The aim was to find, among 16 crystals of space group Immm, one whose maximum zone-centre phonon frequency without LO shift is 327.7 cm⁻¹ to within 20.0 cm⁻¹. I used MACE-MPA-0 in MACE 0.3.16 and calculated one candidate at a time. For each candidate, the mean nearest-neighbour distance is already known from earlier calculations. I collect these values in the following table.

| candidate | mean nearest-neighbour distance (Å) |
|---|---|
| Co4Rh | 2.4539 |
| YIn2N3 | 2.3593 |
| SiSn3S8 | 2.4166 |
| ZnSn2O3 | 2.1432 |
| Ba3LaBi2 | 3.5856 |
| HgPb2S3 | 2.8415 |
| Mg3RuC4 | 1.8284 |
| Au2Pt | 2.8656 |
| ZrHf3Se8 | 2.6283 |
| ZnCd2O3 | 2.2470 |
| Co2NiCu2 | 2.4900 |
| In3Au | 2.9741 |
| NiRh2 | 2.6206 |
| Hf3Ti2C5 | 2.2388 |
| ZrTi4N5 | 2.1283 |
| SiSn3Se8 | 2.5848 |

I relied on a trend seen in earlier results for crystals of space group Immm: where the mean nearest-neighbour distance is larger, the maximum zone-centre phonon frequency without LO shift mostly falls.

For the first candidate, ZnCd2O3, the maximum zone-centre phonon frequency without LO shift is 408.1 cm⁻¹. That is too high, so I turned next to a crystal with a larger mean nearest-neighbour distance: YIn2N3, whose mean nearest-neighbour distance is 2.3593 Å. It gives 454.9 cm⁻¹. Against the rule of thumb, YIn2N3 took the result further from the target. The mean nearest-neighbour distance alone does not decide the outcome, and the search goes on. Since the result is too high, the next candidate has a larger mean nearest-neighbour distance. I chose SiSn3Se8 (2.5848 Å), which gives 255.1 cm⁻¹. A straight line through the last two results puts the target at a mean nearest-neighbour distance of about 2.5029 Å. Of the remaining candidates, Co2NiCu2 comes nearest, at 2.4900 Å. It gives 234.8 cm⁻¹. The rule of thumb failed for Co2NiCu2, whose result moved away from the target. The mean nearest-neighbour distance is not the only factor, so I went on with the search. Since the result is too low, the next candidate has a smaller mean nearest-neighbour distance. I chose SiSn3S8 (2.4166 Å), which gives 341.3 cm⁻¹. This crystal meets the target of 327.7 cm⁻¹, and I ended the search here.